Here the task is to find the strain along [001] under uniaxial stress that brings the transverse strain of AlN (zinc blende) to 0.66 %, with a tolerance of 0.07 %. The runs are done with RPBE in SIESTA. Runs are possible at -2, -1, +1 and +2 %, and at no other settings.

At +1 % I obtain −0.33 %. Since the value is too low and a crystal that is stretched in one direction usually shrinks across it, I shift to −1 %. The result there is 0.34 %. A straight line through the last two runs reaches the target at about −2.0 %. The nearest setting available is −2 %, which gives 0.70 %. This is close enough to the target of 0.66 %, and the search ends after three runs.